### Dependence of the volume per atom of Co2Pt3Si10 (I4/mmm) on biaxial strain in the (001) plane

Target: a volume per atom of 14.494 Å³ ± 0.020 Å³ for Co2Pt3Si10 (I4/mmm). Parameter varied: biaxial strain in the (001) plane. Method: SevenNet-l3i5, SevenNet. Only the settings -2.4, -1.2, 0, +1.2 and +2.4 % are available for the calculations.

First setting: -2.4 %. Result: 14.401 Å³. The current result is too low. It is known that stretching a crystal usually gives it more volume, so the search moves to -1.2 %, where the value is 14.495 Å³. This is within the tolerance, and the search ends.